Dependence of the minimum direct gap of Cs2AgBiIBr5 (I4mm) on pressure

This section determines the pressure for which the minimum direct gap of Cs2AgBiIBr5 (I4mm) is 2.155 eV within 0.004 eV. All runs use PBEsol in Quantum ESPRESSO 7.5. Runs are available at 0, 2, 4 and 6 GPa and at no intermediate or further settings.

Starting at 0 GPa, the calculated value is 2.065 eV. The first run used a setting at one end of the available range, and the result was too low. Only settings on one side are therefore left, and 4 GPa was run next. It gave 2.144 eV. The change was in the right direction but too small. Going further, to 6 GPa, gives 2.153 eV. The result is within the tolerance, which ends the search. In total, three runs were needed.

The table below records each of the runs described above in the sequence in which they were carried out.

| pressure (GPa) | minimum direct gap (eV) |
|---|---|
| 0 | 2.065 |
| 4 | 2.144 |
| 6 | 2.153 |